Locating a desired maximum zone-centre phonon frequency without LO shift among crystals of space group Cmmm

To find which of 11 crystals of space group Cmmm has a maximum zone-centre phonon frequency without LO shift of 400.9 cm⁻¹ within 20.0 cm⁻¹, I calculated the candidates one by one using GPAW 26.7.0 at the PBEsol level. The volume per atom of each candidate is known from earlier calculations and is listed in the following table.

```
candidate,volume per atom (Å³)
HfGeO4,11.05
LuTaO4,12.75
TaW,16.52
Mg3FeF8,11.29
WSiGe,14.17
Ti2AlGa,15.49
Al7Ag,16.33
GaIn3Se4,23.44
Hf2GeSnO8,11.68
Cs2Ca2BrCl5,31.57
TaWSi4,13.91
```

For crystals of space group Cmmm, earlier results indicate that the maximum zone-centre phonon frequency without LO shift is mostly lower where the volume per atom is larger. I chose the candidates accordingly.

1. A first calculation for LuTaO4 gave 806.3 cm⁻¹.
2. The value was too high. GaIn3Se4 has a larger volume per atom (23.44 Å³) and gave 147.6 cm⁻¹.
3. As the result was below the target, the next candidate needed a smaller volume per atom. TaW, with 16.52 Å³, gave 199.8 cm⁻¹.
4. With the result too low, a smaller volume per atom was called for, and TaWSi4 (13.91 Å³) came next, giving 407.5 cm⁻¹.

With this result inside the tolerance, this crystal is the one sought, found after four runs.